## Finding the biaxial strain in the (100) plane that gives Ge3Sn (P-4m2) a target mean nearest-neighbour distance

The task is to find the biaxial strain in the (100) plane at which Ge3Sn (P-4m2) has a mean nearest-neighbour distance of 2.5378 Å, to within 0.0010 Å. The mean nearest-neighbour distance is calculated with GFN1-xTB in tblite. Keep in mind that the crystal can be computed at -1, 0, +1 and +2 % only.

We start at -1 %. The result is 2.5213 Å.

The value so far is too low. Since stretching a crystal usually moves its atoms apart, the next setting to try is +1 %, which gives 2.5385 Å.

This meets the target of 2.5378 Å within the tolerance, and the search ends.